The goal is the strain along [0001] under uniaxial stress that brings the uniaxial stress of CaMo6S8 (R-3) to 1.11 GPa, within 0.20 GPa. We calculate with PET-OMat-S in UPET. A run is possible at -1.6, -0.8, +0.8 and +1.6 %, and at no setting in between or beyond.

A first run at -0.8 % returns -1.01 GPa. The value so far is too low. Since more stretching needs more tensile stress, the search moves to +1.6 %, which gives 2.26 GPa. A straight line through the last two runs reaches the target at about +0.76 %. The nearest available setting is +0.8 %, which gives 1.18 GPa. This value falls within the tolerance of the target, so the search ends here after three runs.

The table below lists every run described above, in the order we made them.

```
strain (%)  uniaxial stress (GPa)
-0.8                        -1.01
1.6                          2.26
0.8                          1.18
```